### A search over strain along [010] under uniaxial stress for a target volume per atom in TaNb3N4 (Pmm2)

For TaNb3N4 (Pmm2), we look for the strain along [010] under uniaxial stress that gives a volume per atom of 11.055 Å³, accepting a deviation of 0.020 Å³. The runs are done with VASP 6.6.1 at the PBE level. Keep in mind that calculations are possible at -3, -1.5, 0, +1.5 and +3 % and at no other settings.

We begin with -1.5 %, which yields 10.836 Å³. Known from physics: stretching a crystal usually gives it more volume. With the current value too low, the search moves to +1.5 % and obtains 11.048 Å³. That is close enough to the target, and no further run is needed.